# Crystals that contain bromine: looking for a chosen density

Among 8 crystals that contain bromine, we want one whose density comes to 3.989 g/cm³, within 0.060 g/cm³. Calculations run one candidate at a time with PBEsol in Quantum ESPRESSO 7.5. Below is the mean atomic mass for all candidates, known before the search starts.

| candidate | structure | mean atomic mass (u) |
|---|---|---|
| Na2TaBr6 | Fm-3m | 78.5 |
| Cs2TeBr6 | Fm-3m | 97.0 |
| K2TiBr2Cl4 | Imm2 | 47.5 |
| Cs2SeBrF6 | Fm-3m | 53.9 |
| Cs2NaLaBr6 | Fm-3m | 90.7 |
| Mg6AsP2Br3 | R32 | 43.5 |
| K2PtBr6 | P4/mnc | 83.6 |
| Ca2BrF3 | R3m | 36.2 |

Earlier results for crystals that contain bromine show that those with a higher mean atomic mass mostly have a higher density, which helps choose where to look next.

Our first calculation is for Ca2BrF3 and gives 3.437 g/cm³. That is too low, so a crystal with a higher mean atomic mass is next: Cs2SeBrF6, whose mean atomic mass is 53.9 u. It gives 4.042 g/cm³. This is the crystal we were looking for, so the search stops here.